# Volume per atom of LiAg3Pd2H4 (Amm2) and the strain along [100] under uniaxial stress required for a given value

Which strain along [100] under uniaxial stress gives LiAg3Pd2H4 (Amm2) a volume per atom of 11.37 Å³, to a tolerance of 0.01 Å³? Runs with PBE in VASP settle the question. The available runs are limited to the settings -1, 0, +1 and +2 %.

The first calculation, at 0 %, yields 11.41 Å³. The search has so far produced a value that is too high. Because stretching a crystal usually gives it more volume, it proceeds to -1 %, where the result is 11.37 Å³. The result meets the target within the tolerance, and the search stops here, after two runs.